To find the biaxial strain in the (0001) plane that brings the density of LuYO3 (P-3m1) to 7.83 g/cm³ within 0.01 g/cm³, runs with PET-MAD-S 1.6 in UPET are made at several settings. Runs could be performed at -0.5, 0, +0.5 and +1 % and at no other settings.

To begin with, a run at 0 % gives 7.90 g/cm³. The value so far was too high. Since stretching a crystal usually lowers its density, the next run moved to +1 %, which gave 7.83 g/cm³. The target is reached at +1 %, which gives 7.83 g/cm³.